Finding the biaxial strain in the (001) plane that gives AlTlNi6N2 (P4/mmm) a target volume per atom

To find the biaxial strain in the (001) plane at which AlTlNi6N2 (P4/mmm) has a volume per atom of 11.157 Å³ (within 0.010 Å³), I ran a series of PBEsol calculations in VASP 6.6.1. Runs are possible at 0, +0.75, +1.5 and +2.25 % and at no other settings.

At 0 %, the calculation gives 10.893 Å³. At this point the result is too low. It is known that stretching a crystal usually gives it more volume, so the search moves to +0.75 %. This gives 10.974 Å³. Drawing a straight line through the two most recent points puts the target near +2.44 %, so the next run is at +2.25 %, the closest setting available, and it yields 11.152 Å³. The result is within the tolerance, which ends the search after three runs.